Calculations with HSE06@PBE in GPAW determine at which biaxial strain in the (0001) plane the minimum direct gap of WMoSe4 (P-6m2) comes to 1.893 eV within 0.020 eV. The geometries stem from an earlier relaxation at the r2SCAN+D3(BJ) level. The available settings are limited to -1, 0, +1 and +2 %.

A first run at 0 % gives a value of 1.787 eV. This is too low, and a single run does not show which way to go, so we add a run at -1 %. It gives 1.907 eV.

This lies within the tolerance of the target, and the search ends here. Interpolating between the runs, we estimate that exactly 1.893 eV is reached at about -0.88 %.